To find the biaxial strain in the (001) plane giving NiB (Cmcm) a Drude plasma energy of 4.90 eV (tolerance 0.01 eV), a series of PBEsol calculations was run in the unnamed code. Permitted settings for the runs: 0, +1, +2 and +3 %.

The search starts at 0 %, with a result of 4.95 eV. Because the first run was made at an end setting and gave a value above the target, the search can continue on one side only. The next run uses +1 % and gives 4.90 eV. This meets the target of 4.90 eV within the tolerance, and the search stops here.